The question was which of 13 crystals of space group Immm has a maximum atomic spin moment of 4.4 μB, to within 0.2 μB. I calculated the maximum atomic spin moment for one candidate at a time with PBE+U in VASP. Earlier calculations already give us the volume per atom for every candidate, listed here:

| candidate | volume per atom (Å³) |
|---|---|
| Ba3Fe2O5 | 17.21 |
| Gd6GaNi2 | 25.57 |
| GdY2Zn4Sn4 | 23.00 |
| Sr3Mn2O5 | 15.35 |
| GdV2Fe10 | 12.98 |
| Ca3Fe2O5 | 13.13 |
| Sr3Fe2O5 | 15.02 |
| EuFe10W2 | 13.55 |
| Ca3Mn2O5 | 13.22 |
| MgCo2O3 | 9.51 |
| LaCr4Cu3O12 | 10.32 |
| EuIn6Fe6 | 17.84 |
| LuMn3Fe4O12 | 10.55 |

I chose candidates with one trend in mind: in earlier results for crystals of space group Immm, those with a larger volume per atom tend to have a larger maximum atomic spin moment.

1. LaCr4Cu3O12 was calculated first and gave a maximum atomic spin moment of 2.8 μB.
2. The value falls short, which calls for a larger volume per atom. Sr3Fe2O5, with 15.02 Å³, gave 3.7 μB.
3. Fitting a straight line to the last two results gives a volume per atom of 18.68 Å³ or so for the target. Among the rest, EuIn6Fe6 is closest at 17.84 Å³, and its value came to 6.8 μB.
4. Going by a straight line through the last two results, the target should lie at a volume per atom near 15.66 Å³. I chose Sr3Mn2O5 (15.35 Å³), the closest of those not yet tried, and got 4.3 μB.

So this is the crystal in question, and the search ended after four runs.